Selecting among crystals that contain tin by band gap

Which of 8 crystals that contain tin has a band gap of 3.2 eV, within 0.1 eV? To answer this, the candidates are calculated one at a time with LDA in GPAW 26.7.0. These calculations start from structures relaxed with r2SCAN.

For each candidate, the known mean atomic mass is listed below.

| candidate | structure | mean atomic mass (u) |
|---|---|---|
| InCu2Au2Sn | I4mm | 126 |
| Si5Sn2Pb | Cmm2 | 73 |
| Si2SnO6 | C222 | 30 |
| Rb2SnF6 | Fm-3m | 45 |
| HfSnS4 | I2_12_12_1 | 71 |
| NiCu4AgSn2 | Pm | 82 |
| Ge7Sn5 | C2 | 92 |
| SnS | Pnma | 75 |

Earlier results for crystals that contain tin show that those with a higher mean atomic mass mostly have a smaller band gap. This guides the choice. The first candidate is HfSnS4. Its band gap comes out as 0.4 eV. Since this is too low, Si2SnO6 is chosen next. Its mean atomic mass, 30 u, is lower. It gives 3.2 eV. This crystal fits. Two runs were made in all.